## Selecting from films with (010) faces on the basis of maximum atomic spin moment

Here 9 films with (010) faces are searched for a maximum atomic spin moment of 1.2 μB, within 0.1 μB, with one candidate at a time calculated by LDA in VASP 6.6.1.

Earlier calculations provide the density of states near the Fermi level for every candidate, as collected in the following table.

```
candidate         crystal structure                    film  DOS within 0.2 eV of the Fermi level (states/eV per atom)
FeNiB2(010)                    Amm2                   5.6 Å                                                        0.6
TiVO4(010)                     Cmmm                   9.7 Å                                                        0.4
FeCo2Pt(010)                   C2/m                   5.2 Å                                                        1.2
Li3AlCoNiO6(010)                  –  8 Å, Ni at the surface                                                        0.3
MnNiP(010)                     Pnma                   5.2 Å                                                        0.9
Mn3SeS2(010)                   Immm                   7.3 Å                                                        0.9
Li2CuO2(010)                   Immm                   5.4 Å                                                        0.2
FeCoNi(010)                    Imm2                   8.7 Å                                                        1.4
Li3AlFeCoO6(010)                  –  8 Å, Fe at the surface                                                        0.4
```

Earlier results for films with (010) faces show that those with a higher density of states near the Fermi level mostly have a larger maximum atomic spin moment, which guides the choice among these candidates.

1. Calculated first, Mn3SeS2(010) gives 3.7 μB.
2. Too high a result calls for a lower density of states near the Fermi level, and Li3AlCoNiO6(010), with 0.3 states/eV per atom, gives 0.7 μB.
3. Since the result is too low, the next candidate has a higher density of states near the Fermi level. This is TiVO4(010), at 0.4 states/eV per atom, and it gives 1.2 μB.

The crystal thus meets the target within the tolerance, and the search ended.